### A crystal with the wanted formation energy among crystals of space group R-3m

To find a formation energy of -0.404 eV/atom within 0.100 eV/atom among 11 crystals of space group R-3m, we calculated the candidates one at a time with PBE in SIESTA 5.4.2. From earlier calculations, the candidates have the following values of mean nearest-neighbour distance:

```json
[
  {"candidate": "Al2Cu5Ag", "mean nearest-neighbour distance (Å)": 2.513},
  {"candidate": "ZrTiN2", "mean nearest-neighbour distance (Å)": 2.197},
  {"candidate": "Zn4GaInOs2", "mean nearest-neighbour distance (Å)": 2.636},
  {"candidate": "Zr3Hf2O10", "mean nearest-neighbour distance (Å)": 2.208},
  {"candidate": "NaLiSb2F12", "mean nearest-neighbour distance (Å)": 1.970},
  {"candidate": "Mg3ZnO4", "mean nearest-neighbour distance (Å)": 2.139},
  {"candidate": "ZrHfO4", "mean nearest-neighbour distance (Å)": 2.206},
  {"candidate": "NiIr3Si8", "mean nearest-neighbour distance (Å)": 2.441},
  {"candidate": "HfTi", "mean nearest-neighbour distance (Å)": 3.036},
  {"candidate": "Zn6AlBi", "mean nearest-neighbour distance (Å)": 2.639},
  {"candidate": "BaGaAg2", "mean nearest-neighbour distance (Å)": 2.925}
]
```

In earlier results for crystals of space group R-3m, the ones with a larger mean nearest-neighbour distance have mostly had a higher formation energy too. We use this to pick the next candidate.

The first candidate is BaGaAg2, with a formation energy of -0.285 eV/atom.

That is too high, so next comes a crystal with a smaller mean nearest-neighbour distance: Zn6AlBi, at 2.639 Å. It gives 0.110 eV/atom.

Zn6AlBi didn't behave as the rule of thumb suggests, and the result drifted from the target. Other factors besides the mean nearest-neighbour distance matter here, and we keep going. Since that is too high, we pick Al2Cu5Ag, whose mean nearest-neighbour distance is smaller at 2.513 Å. Its result is -0.145 eV/atom.

Going by a linear estimate through the last two results, the target needs a mean nearest-neighbour distance of about 2.385 Å. Next is NiIr3Si8, closest at 2.441 Å, which gives -0.441 eV/atom.

So this is the crystal we were looking for.